The aim is a work function of 3.465 eV for ZrWSi2 (Pmc2_1), within 0.002 eV. The thickness of a film with (010) faces required is searched for with PBE in the unnamed code. Calculations are available for 5, 10, 15 and 20 Å only.

A first run at 20 Å gives 3.458 eV.
Since the value at the extreme setting was already too low, the search is limited to the settings on one side. 10 Å is tried next and gives 3.484 eV.
The target is enclosed by the runs at 10 Å and 20 Å. The setting 15 Å, between them, is therefore tried, giving 3.464 eV.
The target of 3.465 eV is met within the tolerance, and the search is stopped.